# Searching crystals that contain arsenic for a target band gap

Which of the 13 crystals that contain arsenic has a band gap of 1.447 eV, within 0.060 eV? To answer this, candidates were calculated one after another with PBE in FLEUR MaX-R8.1. The geometries were taken from earlier relaxations performed with LDA. The mean atomic mass of every candidate is known in advance and is given in the following table.

```
candidate,structure,mean atomic mass (u)
LiAlPbAs2,Pmmm,78.2
Al2InAs3,P3m1,65.6
GaInAsN,P3m1,68.4
Cu3PtAs2,P-4m2,89.3
PdAsP,Cc,70.8
MgBe2As2,P-3m1,38.4
Al3AsP2,Imm2,36.3
Al3As2P,Imm2,43.6
GaAs,zinc blende,72.3
DyAs,rock salt,118.7
Ga2AsP,P3m1,61.3
NiSiAs,half-Heusler,53.9
Al2InSb2As,I-4m2,81.2
```

In previous work on crystals that contain arsenic, crystals with a higher mean atomic mass were found for the most part to have a smaller band gap. This observation informed the order in which candidates were examined. The initial candidate was Cu3PtAs2, whose band gap came out at 0.000 eV. With the result below the target, the search moved to MgBe2As2, whose mean atomic mass is lower at 38.4 u, and obtained 0.363 eV. Since the value was too low, Al3AsP2 was calculated next, its mean atomic mass of 36.3 u being lower. The result was 1.437 eV. As the value lies within the tolerance, this is the crystal sought, found after three runs.